For Li2CuS2 (P-4m2), we look for the biaxial strain in the (001) plane at which the density equals 2.76 g/cm³ within 0.01 g/cm³. Each run uses PBE in GPAW 26.7.0. The setting must come from the list -3, -1.5, 0, +1.5 and +3 %, as these are the only values at which a run is possible.

The search opens with a run at +1.5 %. It yields 2.67 g/cm³. So far the value is too low. Given that stretching a crystal usually lowers its density, the search turns to 0 %, where the calculation yields 2.71 g/cm³.

A linear estimate from the last two runs places the target near -1.9 %. We run at -1.5 %, the closest available setting, and obtain 2.75 g/cm³. With this value inside the tolerance, the search stops. It takes three runs in all.